The task was to identify which of 11 crystals that contain mercury has an effective electron mass of 0.089 mₑ within 0.020 mₑ. The effective electron mass was computed successively for individual candidates with r2SCAN in VASP. Prior to these calculations, the geometries were relaxed with PBEsol.

As a starting point, the table below lists the minimum direct gap of each candidate as obtained in earlier calculations.

\begin{tabular}{lrr}
\hline
candidate & structure & minimum direct gap (eV) \\
\hline
LiHgPO4 & Pnma & 2.1 \\
Mg2HgSe2S & I-4m2 & 1.6 \\
Cd2HgSe2S & Imm2 & 0.6 \\
Hg4Te2SeS & Cm & 1.4 \\
MgHg2S3 & I-4m2 & 0.9 \\
MgHgTeSe & R3m & 0.7 \\
HgPdP4 & Pc & 0.7 \\
Cd2HgSe2S & I-4m2 & 0.5 \\
ZnHgS2 & P3m1 & 0.9 \\
MgCd3HgS5 & R3m & 1.1 \\
CaHgF4 & Cmmm & 3.1 \\
\hline
\end{tabular}

Earlier results for crystals that contain mercury show that those with a larger minimum direct gap mostly have a larger effective electron mass. This trend was used to guide the choice among the candidates. The search started with MgHg2S3, whose effective electron mass comes out as 0.123 mₑ. To lower the result, we selected a crystal with a smaller minimum direct gap: MgHgTeSe, at 0.7 eV. Its calculation yields 0.081 mₑ. This crystal thus satisfies the target of 0.089 mₑ within the tolerance and is the one sought.